Using PBE in VASP, we go through 15 crystals of space group P-3m1 one by one, looking for a density of 6.847 g/cm³ within 0.200 g/cm³.

We already have the mean atomic mass for all candidates, as listed below.

```
candidate  mean atomic mass (u)
Na2P3                      27.8
Cd4Se3                     98.1
MgCd3Se2                   86.6
Al2As3                     55.7
BaLi2S2                    43.1
NaBI2                      71.9
ZrOF2                      36.3
Li2Br3                     50.7
NbMo2Te6                  116.7
In2As3                     90.9
Mg2Zn3O                    43.5
Sc2GaBiO2                  66.8
Si2Ge3                     54.8
MgH2O2                     11.7
La2AlF                     81.0
```

Earlier results for crystals of space group P-3m1 show that those with a higher mean atomic mass mostly have a higher density, which helps choose where to look next.

We start with Al2As3, which gives a density of 4.791 g/cm³.

Below the target. Cd4Se3 has a higher mean atomic mass, 98.1 u, and gives 6.276 g/cm³.

A straight line through the last two results puts the target at a mean atomic mass of about 114.4 u. Of the candidates left, NbMo2Te6 comes nearest (116.7 u), and it gives 6.929 g/cm³.

This crystal meets the requirement, which finishes the search after three runs.